Finding a crystal with a set density among crystals of three elements

There are 9 candidates, all crystals of three elements. The goal is a density of 4.61 g/cm³, with a tolerance of 0.30 g/cm³. Calculations use LAK in VASP 6.6.1, one crystal at a time. Below, each candidate appears with its known mean atomic mass.

| candidate | structure | mean atomic mass (u) |
|---|---|---|
| KTaO3 | cubic perovskite | 53.61 |
| TaMoN2 | P6_3/mmc | 76.23 |
| SrLi4P2 | R-3m | 25.33 |
| SrHfO3 | Imma | 62.82 |
| GeSnO4 | Pnc2 | 42.56 |
| HfRhGe | P-62m | 118.01 |
| Mg3Te2Se | Immm | 67.85 |
| YScO3 | P6_3/mmc | 36.37 |
| ScInO3 | P3m1 | 41.55 |

For crystals of three elements, mean atomic mass and density tend to rise together. Earlier results show a higher mean atomic mass mostly paired with a higher density. This steers the choice.

1. Candidate one is KTaO3. Result: 6.89 g/cm³.
2. That is too high. The next candidate has a lower mean atomic mass: YScO3, at 36.37 u. It gives 4.34 g/cm³.

This is the crystal sought. The search ends after two runs.